The target was a minimum optical phonon frequency of 77.44 cm⁻¹, within 7.00 cm⁻¹, among 11 crystals of two elements. Calculations used SevenNet-l3i5 in SevenNet 0.13.0, one candidate at a time. The table below records the volume per atom of each candidate, taken from earlier calculations.

```
candidate   structure  volume per atom (Å³)
BaCa5            C2/m                45.305
TaAl           P4/mmm                16.760
CrSi2          P6_222                11.894
NiMo           P4/mmm                13.166
ZrCo3      Cu3Au type                13.222
Ni2Cu3           C2/m                11.309
V2C         CdI2 type                10.964
NbN           WC type                11.112
Ta8C5            R-3m                13.304
TaNb             Cmmm                18.304
Ru3Sb      Cu3Au type                15.209
```

The choice of candidates followed a trend seen in earlier results for crystals of two elements: where the volume per atom was larger, the minimum optical phonon frequency was mostly lower.

1. The first candidate was V2C, with a calculated minimum optical phonon frequency of 216.59 cm⁻¹.
2. Above target, so the search moved to a larger volume per atom: TaNb (18.304 Å³) gave 99.62 cm⁻¹.
3. Too high. A larger volume per atom was sought, and BaCa5, at 45.305 Å³, gave 59.99 cm⁻¹.

After three runs, no crystal was found. The results and the search rule placed the volume per atom of the wanted crystal between 18.304 Å³ and 45.305 Å³, and none of the remaining candidates lay in that interval. The nearest value came from BaCa5, with 59.99 cm⁻¹.